The aim is to find, among 13 films with (010) faces, a crystal whose minimum direct gap comes to 3.0 eV within 0.1 eV. The minimum direct gap of one candidate at a time is calculated with PBEsol in VASP 6.6.1.

Values of the mean nearest-neighbour distance for all candidates, taken from earlier calculations, appear in the following table.

```
candidate        crystal structure    film  mean nearest-neighbour distance (Å)
GeTe2O6(010)                P2_1/c  13.7 Å                               1.8918
HgPb3Te3Se(010)               Amm2  18.2 Å                               2.8671
CuAgS(010)                    Cmcm  13.4 Å                               2.2654
Ga3SbAsP(010)                   Cm   8.1 Å                               2.4051
AlIn5As6(010)                   Cm  19.1 Å                               2.5603
Sn2PbO3(010)                P2_1/m   7.9 Å                               2.1618
In4SbAsP2(010)                  Cm   4.3 Å                               2.5447
GaInN2(010)                     Cm   6.7 Å                               1.9441
HfTiO4(010)               P2_12_12   5.1 Å                               1.8564
ZrTiPb2O6(010)                Amm2   4.0 Å                               1.9834
Hg4TeSeS2(010)                  Cm   8.6 Å                               2.5399
Cd3TeSeS(010)                   Cm   4.3 Å                               2.5281
La2MgTiO6(010)              P2_1/c   5.6 Å                               1.9904
```

Among films with (010) faces, earlier results indicate that a larger mean nearest-neighbour distance mostly goes with a smaller minimum direct gap, so the search was steered by the mean nearest-neighbour distance of each candidate.

For GeTe2O6(010), the first crystal tried, the result is 2.5 eV. The value falls short, so HfTiO4(010) is calculated next, as its mean nearest-neighbour distance of 1.8564 Å is smaller. This gives 3.0 eV. With this the search ended, since this crystal meets the target of 3.0 eV, after two runs in total.